At which biaxial strain in the (010) plane does the density of NiRuGe2 (Pmn2_1) reach 9.25 g/cm³, within 0.01 g/cm³? r2SCAN calculations in VASP answer this. The answer is limited to the computed settings, which are -3, -2, -1 and 0 %.

The first run, at 0 %, gives 8.98 g/cm³.

The value so far is too low. Since stretching a crystal usually lowers its density, the next run uses −1 %, which gives 9.08 g/cm³.

The last two results, joined by a straight line, point to about −2.7 %. At −3 %, the nearest setting, the result is 9.25 g/cm³.

The result meets the target of 9.25 g/cm³ within the tolerance. The search is complete.

The table below gives every run in the order it was made.

| strain (%) | density (g/cm³) |
|---|---|
| 0 | 8.98 |
| −1 | 9.08 |
| −3 | 9.25 |